## A target formation energy among crystals that contain cadmium

Among 12 crystals that contain cadmium, the aim is one with a formation energy of -0.8664 eV/atom, give or take 0.0400 eV/atom. The formation energy is calculated with PBE in the unnamed code for one candidate after another.

Each candidate's mean nearest-neighbour distance has been calculated before, and the values are listed below.

```
candidate    structure  mean nearest-neighbour distance (Å)
In4CdAs4O          R3m                                 2.52
Mg2Cd2TeSe3       P3m1                                 2.65
MgZnCd2S4         Amm2                                 2.44
ZnCdTe2           P3m1                                 2.74
Mg2ZnCdTe4          P1                                 2.75
ZnCdSn2O6           R3                                 2.08
CdTe         rock salt                                 3.06
CdNi3Ge4O8          Pm                                 1.92
MgCd2GeO4         P3m1                                 2.05
Cd4SeS3           P3m1                                 2.58
La2CdNiSb4       P-4m2                                 3.01
Cd5Te4Se           R3m                                 2.81
```

For crystals that contain cadmium, earlier calculations suggest that the formation energy is mostly higher when the mean nearest-neighbour distance is larger. The choice of candidates follows that trend. First up is La2CdNiSb4, with a result of -0.6845 eV/atom. Since the value is above the target, Cd5Te4Se follows, its mean nearest-neighbour distance of 2.81 Å being smaller. It returns -0.4843 eV/atom. With Cd5Te4Se, the value drifts away from the target despite the rule of thumb. So mean nearest-neighbour distance is only part of the picture, and the search carries on. Since the value is above the target, MgZnCd2S4 follows, its mean nearest-neighbour distance of 2.44 Å being smaller. It returns -0.8544 eV/atom. That matches the target of -0.8664 eV/atom, so this crystal is the one sought.